# Finding the strain along [100] under uniaxial stress at which TiTa2CrW2 (C2/m) has the desired volume per atom

The aim is to find the strain along [100] under uniaxial stress at which the volume per atom of TiTa2CrW2 (C2/m) comes to 16.01 Å³, within 0.01 Å³. Calculations with PBEsol in the unnamed code are used for this. Runs can be carried out at the following settings only: 0, +1.2, +2.4 and +3.6 %.

The search begins at 0 %, with a result of 15.94 Å³. As stretching a crystal usually gives it more volume, and the present result is too low, the setting +2.4 % lies on the appropriate side. Its run gives 16.09 Å³. Drawing a straight line through the last two results places the target at about +1.1 %. The run is made at +1.2 %, the nearest setting, and gives 16.01 Å³. This is within the tolerance, and the search ends here.